At which thickness of a film with (11-20) faces does the ionisation energy of GaAs (wurtzite) come to 5.15 eV, within 0.02 eV? We answer this with PBEsol calculations in SIESTA 5.4.2. Calculations are available only at 4, 6, 8 and 10 Å.

We begin at 6 Å, which gives 5.28 eV.

This is above the target, and a single run does not show which way to move, so a second run is made at 8 Å. It gives 5.15 eV.

This result lies within the tolerance, which ends the search after two runs.